# Selecting a crystal with a set formation energy from crystals that contain gallium

Among 12 crystals that contain gallium, the workflow seeks one with a formation energy within 0.06 eV/atom of −1.59 eV/atom, calculating the formation energy with PBEsol in VASP for one candidate at a time. Earlier calculations give the mean nearest-neighbour distance of each candidate:

| candidate | mean nearest-neighbour distance (Å) |
|---|---|
| ScGaO3 (R3) | 1.98 |
| ZnGa2GeO6 (P-6m2) | 1.88 |
| Al2Ga6SbAs7 (P3m1) | 2.47 |
| GaFe (P2_13) | 2.38 |
| Ga3In2P5 (C2) | 2.39 |
| CeGa2 (P6/mmm) | 2.69 |
| Ga3Bi2As (P3m1) | 2.59 |
| AlGaIn2Sb4 (P3m1) | 2.71 |
| YAl2GaN4 (Pmm2) | 2.04 |
| CaGaAsO (P6_3mc) | 2.13 |
| ScAlGaInS6 (R3) | 2.43 |
| Al2Ga3Sb2As3 (R3m) | 2.50 |

In earlier results on crystals that contain gallium, mean nearest-neighbour distances and formation energies mostly rise together, a larger mean nearest-neighbour distance going with a higher formation energy. The search relies on this. First, CeGa2 is calculated. Its formation energy is −0.58 eV/atom. To lower the result, GaFe is tried, with a smaller mean nearest-neighbour distance of 2.38 Å. It gives −0.12 eV/atom. For GaFe, the result moved the wrong way despite its mean nearest-neighbour distance, so the rule of thumb is not exact. The search goes on. Next, with a smaller mean nearest-neighbour distance: ZnGa2GeO6 (1.88 Å), giving −1.58 eV/atom. This is the crystal being looked for. The search ends after three runs.